What strain along [100] under uniaxial stress gives Al2SiO5 (P-1) a minimum direct gap of 6.84 eV, within 0.01 eV? r2SCAN+D4 calculations in VASP provide the answer. The structures were relaxed beforehand with r2SCAN. The choice is limited to -2.4, -1.6, -0.8 and 0 %, since runs are possible only there.

The search starts at −0.8 %, which gives 6.80 eV. This is too low, and one run does not show which way to go, so a second run follows at −2.4 %. It gives 6.89 eV.

Through the last two results, a straight line meets the target at about −1.51 %, so the next run is at −1.6 %. It gives 6.85 eV. That lies close enough to the target of 6.84 eV, and the search stops here.